Using B1WC in VASP, I compute the band gap of one candidate after another among 8 crystals that contain aluminium until one is at 1.340 eV to within 0.100 eV. The volume per atom for every candidate is known from previous runs. Here they are:

```
candidate	structure	volume per atom (Å³)
NaAl2AgSe4	I-4	24.908
AlGaO3	R3c	8.926
AlAgSe2	I-42d	23.921
Ba2TaAlO6	Fm-3m	12.362
ScAlGa2O6	R3	9.738
AlAgO2	R-3m	10.796
AlCuS2	Pmn2_1	18.171
NaAlSe2	I-42d	25.590
```

Among crystals that contain aluminium, a larger volume per atom has mostly gone with a smaller band gap in earlier results, so I let that guide the choice.

I started with AlAgO2 and got 2.883 eV. That is too high, so next is a crystal with a larger volume per atom: AlCuS2, at 18.171 Å³. It gives 1.361 eV. Close enough to 1.340 eV. This is the one.